The aim was a band gap of 0.730 eV for GaSe (R3m), within 0.020 eV, by varying the share of Se replaced by Te. Calculations used HSE06+D3(BJ) in VASP. The structures used here had been relaxed with rVV10. Only 0, 25, 50, 75 and 100 % are available as settings for the runs.

The run at 25 % gives 1.075 eV. Since the result is too high, we tried 75 % to see the trend. It gives 0.779 eV. The step was in the right direction but too short. A run at 100 % gives 0.721 eV. The result is close enough to 0.730 eV, so no further runs were needed. From interpolation between the runs, we estimate that 0.730 eV is met exactly at about 96.1 %.

We list the runs in the table below. They appear in the order in which they were made.

```
share replaced (%),band gap (eV)
25,1.075
75,0.779
100,0.721
```